Search among crystals of space group R3m by Young's modulus

Which of 11 crystals of space group R3m has a Young's modulus of 121.9 GPa, within 9.0 GPa? The Young's modulus is calculated for one candidate at a time with PET-OMat-S in UPET.

Known values of volume per atom, from earlier calculations, are collected in the table below for all candidates.

| candidate | volume per atom (Å³) |
|---|---|
| AlCu3Ag | 13.815 |
| Ga4InSb3P2 | 27.396 |
| Ga3In4N7 | 14.228 |
| InBAsP | 19.898 |
| CrWMoC2 | 10.993 |
| LuFeCoO4 | 12.418 |
| TiCrCN | 9.404 |
| AlGa6Sb4As3 | 27.393 |
| Ga2In3Sb4As | 32.528 |
| NaSc3HgSbAs3 | 29.076 |
| Zr2Hf3CN4 | 12.041 |

Guiding the choice is a trend seen in earlier results for crystals of space group R3m: a larger volume per atom mostly goes with a lower Young's modulus.

For AlCu3Ag, the first candidate, the result is 96.5 GPa. This is too low, so a crystal with a smaller volume per atom comes next: CrWMoC2, whose volume per atom is 10.993 Å³. It gives 214.4 GPa. The last two results, joined by a straight line, point to a volume per atom of about 13.207 Å³. Taking LuFeCoO4 (12.418 Å³), the closest remaining, gives 151.7 GPa. For a target of 121.9 GPa, the expected volume per atom range is 12.418 Å³ to 13.815 Å³, given the results so far and the rule that steered the search. Among the candidates not yet tried, none lies in it. The closest computed value is 96.5 GPa, belonging to AlCu3Ag.